Which biaxial strain in the (10-10) plane gives Si4Ge (R3m) a mean nearest-neighbour distance of 2.376 Å, within 0.002 Å? This is found by calculation, with PBEsol in VASP. Runs are possible only at -1, 0, +1 and +2 %.

The search begins at 0 %, which gives 2.360 Å. +1 % is tried next because the value so far is too low and stretching a crystal usually moves its atoms apart. The result is 2.370 Å. On a linear estimate the target lies at about +1.6 %. The nearest setting that can be used is +2 %. It gives 2.377 Å. The result is within the tolerance. The search is complete after three runs.